We now ask which of 10 crystals of space group Pnma has a density of 4.047 g/cm³, within 0.200 g/cm³. The density is calculated with CHGNet 0.3.0 in the chgnet package, one candidate at a time.

Each candidate comes with a known mean atomic mass, listed here.

| candidate | mean atomic mass (u) |
|---|---|
| ScGaO3 | 33 |
| ScAlO3 | 24 |
| HfCoP | 89 |
| VS | 42 |
| FeP | 43 |
| SrSnO3 | 51 |
| Cs2Se | 115 |
| LiMnAsO4 | 29 |
| GeTe | 100 |
| PdGe | 90 |

The choice is guided by what earlier results show for crystals of space group Pnma. Within this group, a higher mean atomic mass mostly comes with a higher density.

1. The calculation for PdGe comes first and gives 8.876 g/cm³.
2. We are above the target, and a crystal with a lower mean atomic mass comes next: LiMnAsO4, at 29 u. Its result is 3.925 g/cm³.

The result lies within the tolerance, which makes this the crystal sought. No further candidates need to be checked.